### Finding the strain along [110] under uniaxial stress that gives AlGa2As3 (I-4m2) the wanted band gap

The question is at which strain along [110] under uniaxial stress the band gap of AlGa2As3 (I-4m2) reaches 0.48 eV, within 0.01 eV. We answer it with PBE calculations in VASP. We can only run the calculation at a fixed set of settings, namely 0, +1, +2 and +3 %.

Our first setting is 0 %, and it gives 0.63 eV.

So the opening run was at the edge of the range, and it gave too high a value. There is no room to go further out, which means every remaining candidate is on one side. We take +2 % next and get 0.52 eV.

A straight line through the last two results hits the target at roughly +2.7 %. The nearest setting to that is +3 %, which gives 0.46 eV.

The search ends without a match. Settings +2 % and +3 % are neighbours, and the target of 0.48 eV lies between their results, but neither result is within the tolerance. The closer of the two is +3 %, at 0.46 eV. Drawing a straight line between the two results, the target would be reached at about +2.7 %.

Here are all the runs described above, in the order they were made.

| strain (%) | band gap (eV) |
|---|---|
| 0 | 0.63 |
| 2 | 0.52 |
| 3 | 0.46 |